**Crystals of space group I4/m: picking one by its density**

We search 9 crystals of space group I4/m for a density of 12.01 g/cm³, within 0.40 g/cm³, calculating one candidate at a time with PBE in the unnamed code.

We start with what we have, the mean atomic mass of every candidate:

\begin{tabular}{lr}
\hline
candidate & mean atomic mass (u) \\
\hline
ScAl4 & 30.6 \\
Rh4Ir & 120.8 \\
CsHS & 55.3 \\
Ta4In & 167.7 \\
TaH4 & 37.0 \\
WMo4 & 113.5 \\
TaW4 & 183.3 \\
SiSn4 & 100.6 \\
ZnBe2Te5 & 90.2 \\
\hline
\end{tabular}

If we look at earlier results for crystals of space group I4/m, a higher mean atomic mass mostly comes with a higher density. We choose the next candidate with that in mind.

We begin with TaW4 and get 17.98 g/cm³. That is too high, so we pick a crystal with a lower mean atomic mass: Rh4Ir, at 120.8 u, which gives 14.20 g/cm³. We take a linear estimate through the last two results: a mean atomic mass of about 84.6 u. The best match left is ZnBe2Te5, at 90.2 u, which gives 5.86 g/cm³. If we draw a straight line through the last two points, the target sits near a mean atomic mass of 112.8 u. The closest remaining candidate is WMo4, at 113.5 u, and it gives 11.89 g/cm³. So this is the crystal we are looking for, and we stop after four runs.